**Dependence of the density of Cd5Te4Se (I-4) on the strain along [110] under uniaxial stress**

At which strain along [110] under uniaxial stress does the density of Cd5Te4Se (I-4) come to 5.766 g/cm³, within 0.004 g/cm³? I answered this with calculations using bond-order in LAMMPS. Only 0, +1.5, +3 and +4.5 % can be used as settings.

At 0 %, the first calculation yields 5.855 g/cm³. I found the value to be too high. As stretching a crystal usually lowers its density, the next setting to try was +3 %, and it gave 5.796 g/cm³. A linear estimate from the last two points gives about +4.5 %, so I chose the nearest available setting, +4.5 %. This yields 5.768 g/cm³. This is within the tolerance of the target, so I stopped the search here.